### Picking one of the crystals that contain germanium by its shear modulus

Using MACE-MPA-0 in MACE, we calculate the shear modulus of 16 crystals that contain germanium, one at a time, until we find one at 115.1 GPa within 5.0 GPa. Earlier calculations provide the volume per atom of every candidate, as listed here.

```
candidate,structure,volume per atom (Å³)
HfSiGeSnO8,Pmmm,10.889
GeSnBiSb3Te8,Pm,31.701
SiGe,Pmc2_1,21.736
PtRu3Si2Ge2,Amm2,14.252
CrMoSiGe,P2_1,14.351
SiGeSn2O8,Cmm2,10.620
Pd5PtGe3,Amm2,15.569
ZrSi2GeO8,P2/m,9.646
VWSi3Ge,Amm2,13.563
Si2Ge3SnN8,C2,11.718
GeSnPb2Se4,P4/mmm,27.929
ZrSiGeSnO8,I-4,10.583
ZnNi2Ge,Heusler,12.360
Ni3IrSiGe3,Pm,13.919
Cu4Hg2GePbSe2S6,Cm,22.517
Hf3Ge3N8,R-3m,11.871
```

When choosing among crystals that contain germanium, it helps that a larger volume per atom has mostly gone with a lower shear modulus in earlier results for such crystals. We let this guide the search.

The search opens with HfSiGeSnO8, whose calculated shear modulus is 105.4 GPa. Too low. The next candidate should have a smaller volume per atom, so we pick ZrSi2GeO8, with 9.646 Å³, and get 139.7 GPa. That is too high, so next we take a crystal with a larger volume per atom: SiGeSn2O8, whose volume per atom is 10.620 Å³. It gives 115.8 GPa. This is the crystal that meets the target, found after three runs.